### Which biaxial strain in the (10-10) plane gives WB2 (P6_3/mmc) the in-plane stress I want

At which biaxial strain in the (10-10) plane does the in-plane stress of WB2 (P6_3/mmc) reach -4.1 GPa, within 0.7 GPa? I answered this with PBE calculations in VASP 6.6.1. Runs are possible at -1, -0.5, +0.5 and +1 % and at no other settings.

At +1 % the result is 7.0 GPa. The result so far is too high. Since more stretching needs more tensile stress, I moved to +0.5 %, which gives 3.6 GPa. Drawing a straight line through the last two results puts the target near -0.63 %. So next is -0.5 %, giving -3.8 GPa. This lies within the tolerance, which ends the search after three runs.